### Steering Pt3Rh (Cu3Au type) towards a target density through the biaxial strain in the (001) plane

The aim here is to find the biaxial strain in the (001) plane at which Pt3Rh (Cu3Au type) has a density of 19.67 g/cm³, give or take 0.02 g/cm³, using calculations with PBEsol in SIESTA. The calculations can only be run at a fixed set of settings, however: -1.2, 0, +1.2 and +2.4 %.

The first run, at 0 %, gives 19.51 g/cm³.

Because stretching a crystal usually lowers its density, a value that is too low points towards −1.2 %. Running that setting yields 19.68 g/cm³. This falls within the tolerance of the target, and the search ends after two runs.